# Finding the strain along [010] under uniaxial stress that gives W3MoSe6S2 (Pm) the wanted volume per atom

For W3MoSe6S2 (Pm), the strain along [010] under uniaxial stress is varied until the volume per atom is 19.306 Å³ within 0.040 Å³. Each run is a PBE+D3(BJ) calculation in VASP 6.6.1. We can run at 0, +1.5, +3 and +4.5 %, nothing in between.

At +4.5 % the result is 19.768 Å³. Current result too high, and stretching a crystal usually gives it more volume, so the search moves to +3 %. Result: 19.599 Å³. Following a straight line through the last two runs, about +0.4 % should hit the target. At 0 %, the nearest setting available, the result is 19.234 Å³. The results at 0 % and +3 % bracket the target. A run at +1.5 %, in between, gives 19.421 Å³. The target of 19.306 Å³ is bracketed by 0 % and +1.5 %, adjacent settings whose results both fall outside the tolerance. The nearer one is 0 % (19.234 Å³). By straight-line interpolation the target would be reached at about +0.6 %.